At which biaxial strain in the (001) plane does the strain normal to the plane of MgRuSn4 (I4/mcm) come to 0.7 %, within 0.1 %? We answer this with PBE calculations in the unnamed code. Runs are available at -2.4, -1.2, +1.2 and +2.4 % and at no other setting.

Our first run uses −2.4 % and returns 1.5 %. It is known that a crystal that is stretched in a plane usually gets thinner across it. As the present result is too high, the search continues with +1.2 % and finds −0.6 %.

From the last two runs, a linear estimate puts the target at about −1.0 %. The run at −1.2 %, the nearest available setting, returns 0.7 %. With this the search reaches 0.7 % within the tolerance and stops.